Using UPET with PET-OMat-S, we looked for the biaxial strain in the (001) plane at which MgGeN2 (Pna2_1) attains a volume per atom of 11.83 Å³, accepting results within 0.03 Å³. Runs are available at -1.5, -0.75, 0, +0.75 and +1.5 % and at no other settings.

Our first calculation was done at 0 %. It yields 12.09 Å³. The value so far is too high. Since stretching a crystal usually gives it more volume, the next run moved to -0.75 %, which gave 11.96 Å³. From a straight line through the last pair of results, the target should be reached near -1.50 %. The nearest setting available to us is -1.5 %, and it yields 11.82 Å³. This meets the target of 11.83 Å³ within the tolerance, which concludes the search.